Below, 9 crystals that contain magnesium are examined one at a time until one has a band gap within 0.10 eV of 3.29 eV. Each band gap is calculated with HSE06 in VASP. The formation energy of each candidate is known from earlier calculations and is listed below.

| candidate | structure | formation energy (eV/atom) |
|---|---|---|
| MgZnS2 | P3m1 | -1.2342 |
| Mg2GaAuS4 | I-42m | -1.0057 |
| Mg3ZnC4N8 | C2 | -0.4922 |
| MgInSb | half-Heusler | 0.0963 |
| MgGeSe3 | R-3 | -0.5609 |
| Mg3BeGe4P8 | C2 | -0.3257 |
| MgPbP2 | I-42d | -0.1635 |
| MgZnCd2Te4 | Pm | -0.6937 |
| MgVO3 | Cmcm | -2.8263 |

Earlier results for crystals that contain magnesium show that those with a higher formation energy mostly have a smaller band gap. This guides the choice of the next candidate.

The search begins with MgGeSe3, and the result is 0.58 eV. Too low. Moving to a lower formation energy, the search takes MgZnS2, at -1.2342 eV/atom, which returns 3.65 eV. From a linear estimate based on the last two results, the target should lie at a formation energy of roughly -1.1552 eV/atom. We take Mg2GaAuS4, whose formation energy of -1.0057 eV/atom is nearest, and get 2.54 eV. No candidate was found. Going by the results collected and the rule used to choose candidates, a crystal that meets the target would have a formation energy between -1.2342 eV/atom and -1.0057 eV/atom. None of the candidates still untried falls there. The best result, 3.65 eV, belongs to MgZnS2.